At which pressure does MnHO2 (P2_1/c) reach a mean nearest-neighbour distance of 1.3668 Å, within 0.0020 Å? We settle this with r2SCAN calculations done in GPAW. The setup allows runs at 0, 4, 8 and 16 GPa only, and nothing in between.

At 0 GPa, the starting point, the result is 1.3769 Å. Our current value was too high. Physics helps here: pressure usually brings the atoms closer together. That fixes the side of the next setting, 8 GPa, and the run there gave 1.3579 Å. From a linear estimate through the last two points, the target lies near 4.3 GPa. We ran the closest available setting, 4 GPa, and obtained 1.3661 Å. The value is within the tolerance, and we stopped the search at this point, after three runs in total.

Here is the full list of runs described in this section, in the order in which they were carried out.

```
pressure (GPa),mean nearest-neighbour distance (Å)
0,1.3769
8,1.3579
4,1.3661
```